Target: volume per atom of NaAuBr2 (R-3m) equal to 23.682 Å³ ± 0.060 Å³, varying the pressure. Method: PBEsol, run in VASP 6.6.1. Calculations are available only at the following settings: 0, 0.5, 1 and 2 GPa.

At 0 GPa the calculation yields 24.359 Å³.

It is known that pressure lowers the volume per atom. With the present value too high, the next run uses 1 GPa and gives 23.688 Å³. The deviation from 23.682 Å³ is within the tolerance. The search is complete after two runs.